### A target transverse speed of sound among crystals of space group Cmmm

Among 11 crystals of space group Cmmm, one with a transverse speed of sound of 4.11 km/s, within 0.10 km/s, is sought. Candidates are calculated one at a time with PET-OMAD-S in UPET 0.3.1.

The following values of mean nearest-neighbour distance for the candidates come from earlier calculations.

```
candidate,mean nearest-neighbour distance (Å)
ReW2O9,1.886
TaSbO5,1.905
Ta3Nb,2.838
Al3Pt5,2.601
TaMo3,2.704
Cs2InAgBr3Cl3,2.790
TiMo,2.653
LuYOs4Si4,2.529
WMoO4,1.964
HfNbAl6,2.730
Si2GeSnO8,1.824
```

For crystals of space group Cmmm, earlier results show that the transverse speed of sound is mostly lower when the mean nearest-neighbour distance is larger, so the next candidate is chosen with that in mind. The search starts with Si2GeSnO8, which gives 5.05 km/s. Since the value is too high, WMoO4 follows, with its larger mean nearest-neighbour distance of 1.964 Å. The result is 3.84 km/s. A straight line through the last two results puts the target at a mean nearest-neighbour distance of about 1.933 Å. Of those left, TaSbO5 comes nearest (1.905 Å), and it gives 3.37 km/s. Contrary to the rule of thumb, TaSbO5 lands further from the target. Mean nearest-neighbour distance alone does not decide the outcome, and the search continues. Since the value is too low, ReW2O9 follows, with its smaller mean nearest-neighbour distance of 1.886 Å. The result is 4.17 km/s. It is therefore the crystal that was sought, and no further candidates need checking.